# Locating a crystal of a given volume per atom among crystals that contain aluminium

Which of 9 crystals that contain aluminium reaches a volume per atom of 23.80 Å³ within 0.50 Å³? We answer this by calculating each candidate in turn with PBE in the unnamed plane-wave code. The table lists the mean atomic mass of each candidate, which is already known.

\begin{tabular}{lrr}
\hline
candidate & structure & mean atomic mass (u) \\
\hline
Al2MoO6 & P4\_2/mnm & 27.3 \\
AlIn2N3 & P6\_3mc & 49.8 \\
Al2In3As5 & R3m & 77.3 \\
Al2In2AsP3 & Amm2 & 56.4 \\
Al9Ru2 & P2\_1/c & 40.5 \\
LiAlO2 & P4\_12\_12 & 16.5 \\
ScAlN2 & Pmn2\_1 & 25.0 \\
YSc2AlSi4O14 & C2 & 24.6 \\
AlGaBAs3 & P3m1 & 55.4 \\
\hline
\end{tabular}

The search draws on earlier results for crystals that contain aluminium, in which the volume per atom is mostly larger where the mean atomic mass is higher.

The first candidate is Al2In3As5, and its volume per atom comes out as 27.01 Å³.

The result exceeds the target. We therefore pick Al2In2AsP3, whose mean atomic mass is lower at 56.4 u, and obtain 24.12 Å³.

This crystal is the one the search looks for, so it ends here.